## Selection of a crystal by effective electron mass from crystals of four elements

The aim was to find which of 13 crystals of four elements had an effective electron mass of 0.33 mₑ, within 0.02 mₑ. The effective electron mass was calculated with HSE06 in the unnamed code, one candidate at a time. Values of the band gap, taken from earlier calculations, were available for all candidates and are listed below.

| candidate | structure | band gap (eV) |
|---|---|---|
| La4TeSO4 | Cmmm | 3.27 |
| AlGa3Sb3P | Pmm2 | 0.78 |
| K2GaInS4 | I-4 | 3.32 |
| AlIn5As3P3 | P3m1 | 1.09 |
| Al5Ga3Sb4As4 | Cm | 0.70 |
| Ag2HgSnSe4 | I-42m | 0.43 |
| In2Cu2Te3S | C2 | 1.02 |
| Ga4GeSb2Se | I-42m | 0.63 |
| MgMnW2O8 | P-1 | 3.35 |
| SiSnPb2P4 | I-4 | 0.42 |
| Ag2AsPN4 | I-4 | 2.72 |
| LaLuAl2O6 | P4/mmm | 4.73 |
| ZnBiAsSe | R3m | 0.57 |

In earlier results for crystals of four elements, those with a larger band gap had mostly shown a larger effective electron mass. The candidates were selected on this basis.

In2Cu2Te3S was calculated first and gave 0.10 mₑ. This was too low, so a crystal with a larger band gap came next: AlIn5As3P3, with 1.09 eV. It gave 0.07 mₑ. AlIn5As3P3 did not follow the expected trend. Its result lay further from the target, showing that more than the band gap mattered, and the search continued from there. A result that low called for a larger band gap. The next candidate, Ag2AsPN4, with a band gap of 2.72 eV, gave 0.32 mₑ. This crystal was the one sought, and no further candidates were examined.